**Searching crystals that contain copper for a target volume per atom**

Target: a volume per atom of 30.876 Å³, within 0.700 Å³, from a pool of 12 crystals that contain copper. Each run covers one candidate, using PBEsol in VASP. For guidance, the known mean atomic mass of every candidate is listed here.

| candidate | mean atomic mass (u) |
|---|---|
| GaCuHg2S4 (I-42m) | 82.8 |
| SrGdCuO4 (I4mm) | 53.2 |
| GaCuHg2Te4 (I-4) | 130.6 |
| TiCu4Mo (F-43m) | 66.3 |
| ScCuTe2 (I-42d) | 90.9 |
| TiNbAl2Cu4 (Pmm2) | 56.1 |
| YNi4Cu (Cmmm) | 64.5 |
| CaCuBi (P6_3mc) | 104.2 |
| TiZnCu2S4 (I-42m) | 46.1 |
| HfTiCu2Ge2 (Cmcm) | 83.1 |
| LiNiCu2 (P4/mmm) | 48.2 |
| CuSe (Cmcm) | 71.3 |

Earlier results for crystals that contain copper show that those with a higher mean atomic mass mostly have a larger volume per atom. This guides the choice of candidates.

Starting from SrGdCuO4, the calculated volume per atom is 12.299 Å³. Since the result falls short, the next pick has a higher mean atomic mass: GaCuHg2Te4 at 130.6 u, yielding 30.408 Å³. This crystal is the one sought, so the search ends after two runs.